At which biaxial strain in the (001) plane does the band gap of KLaSn2O6 (P4/mmm) come to 1.03 eV, to within 0.02 eV? Calculations with PBEsol in Quantum ESPRESSO 7.5 are used to find out. Permitted settings for the runs: 0, +1, +2 and +3 %.

The first run, at 0 %, gives 1.48 eV. Starting from an end setting gave a result that is too high. The search therefore proceeds in the one direction left open, to +1 %, where the result is 1.33 eV.

A linear estimate from the last two points puts the target near +3.0 %. The run at +3 %, the closest available setting, gives 1.02 eV. The result is within the tolerance, so no further runs are needed. Total: three runs.